Using VASP with PBE, candidates from 11 crystals of space group Cmmm are calculated one by one until one has a volume per atom of 12.346 Å³ within 0.700 Å³. Listed below: the known mean atomic mass of all candidates.

| candidate | mean atomic mass (u) |
|---|---|
| TaRuO4 | 58 |
| La2ScAl3O9 | 37 |
| Cs4HBr2F | 89 |
| HfNbSi2 | 82 |
| TiRe | 117 |
| Fe6Co5Ni | 57 |
| Ir2RuWO8 | 66 |
| AlNiCu2 | 53 |
| La11In5Tl4Co4 | 131 |
| HfVCo4Si4 | 58 |
| InAg3 | 110 |

Earlier results for crystals of space group Cmmm show that those with a higher mean atomic mass mostly have a larger volume per atom. This guides the choice.

Starting with Cs4HBr2F gives 38.146 Å³. Since the result exceeds the target, AlNiCu2 follows, with a lower mean atomic mass of 53 u, and yields 12.264 Å³. That matches the target of 12.346 Å³, so this is the crystal the search was looking for. Total: two runs.